**Screening crystals of space group I4/mmm that contain oxygen for a target density of states near the Fermi level**

The density of states near the Fermi level of 12 crystals of space group I4/mmm that contain oxygen is calculated one by one with WC (FLEUR MaX-R8.1) until one reaches 0.06 states/eV per atom within 0.01 states/eV per atom. Input structures: relaxed with r2SCAN. Mean atomic mass is available for every candidate:

```
candidate	mean atomic mass (u)
Ba2IrO4	75.8
Cd4Bi2O	126.2
La2BiO2	103.8
Zr2GeO6	39.0
Pb4Bi2O	180.4
La2SbO2	86.3
NbPb2O4	81.6
La2AsO2	76.9
P2SeO2	34.6
Ba2NbO4	61.7
As2SeO2	52.2
La2CuO4	57.9
```

Guide for the search: in earlier results for crystals of space group I4/mmm that contain oxygen, density of states near the Fermi level mostly rises with mean atomic mass, a higher mean atomic mass going with a higher density of states near the Fermi level.

The first candidate, Cd4Bi2O, gives 0.34 states/eV per atom. Too high, so the search moves to a lower mean atomic mass. As2SeO2, with 52.2 u, gives 0.06 states/eV per atom. Accepted as the crystal looked for. Total: two runs.